For 12 crystals of four elements, the transverse speed of sound is not yet known. The crystal that reaches 3.7 km/s, within 0.1 km/s, is located by calculating the candidates successively with PET-OMAD-S in UPET 0.3.1. The table below gives, for each candidate, the mean nearest-neighbour distance obtained in earlier calculations.

| candidate | mean nearest-neighbour distance (Å) |
|---|---|
| ZrHf2CN2 (P3m1) | 2.24 |
| Sn4Te2SeS (C2/m) | 2.97 |
| Al3SbAsP (Imm2) | 2.46 |
| ZrHf2AlN (Cmc2_1) | 2.35 |
| HfTa2W2C5 (C2/m) | 2.18 |
| Zr2HfTiN4 (P2/m) | 2.20 |
| Ta2NbCN2 (Pm) | 2.09 |
| MgZnCd8Se10 (Pm) | 2.59 |
| Al2GaAs2P (P3m1) | 2.41 |
| Ga7Sb3As3P (P1) | 2.46 |
| Al3Ga3Sb2P4 (Cm) | 2.40 |
| In4SbAsP2 (I-42m) | 2.61 |

The choice follows a trend seen in earlier results for crystals of four elements, in which a larger mean nearest-neighbour distance mostly goes with a lower transverse speed of sound. The search begins with ZrHf2AlN. Its transverse speed of sound is calculated to be 2.9 km/s. This is too low, so a crystal with a smaller mean nearest-neighbour distance is taken next: Ta2NbCN2, whose mean nearest-neighbour distance is 2.09 Å. It gives 3.7 km/s. This crystal is the one sought, and the search concludes after two runs.